The task: find the biaxial strain in the (100) plane at which the band gap of W2Se3S (Cm) comes to 1.34 eV, within 0.02 eV. The runs use HSE06@PBE in GPAW 26.7.0. Structure relaxation was done separately, with PBE+D3(BJ). Only a limited set of settings is available. It consists of -3, -1.5, 0, +1.5 and +3 %.

We start at 0 %. The result is 1.31 eV. Too low, then. With one run, the direction is not yet clear. We try -1.5 % next and get 1.35 eV. The result matches 1.34 eV within the tolerance. We stop here. An interpolation between runs suggests exactly 1.34 eV at roughly -1.12 %.